### Tuning the band gap of GaSe (P6_3/mmc) through the biaxial strain in the (0001) plane

We search for the biaxial strain in the (0001) plane that gives GaSe (P6_3/mmc) a band gap of 1.15 eV within 0.02 eV. The band gap is calculated with r2SCAN in GPAW 26.7.0. The crystal structures had been relaxed beforehand with a different method, PBE+D3(BJ). Only the settings -0.8, 0, +0.8 and +1.6 % are available for calculation.

Starting at +1.6 %, the result is 0.97 eV. A value that is too low at the end of the range leaves only one direction open. This was the case for the first run. The next run used 0 %. The calculation gave 1.33 eV. From a straight line through the last two results, the target lies at about +0.80 %. The next run is at +0.8 % and gives 1.16 eV. The deviation from 1.15 eV is within the tolerance. In total, the search took three runs.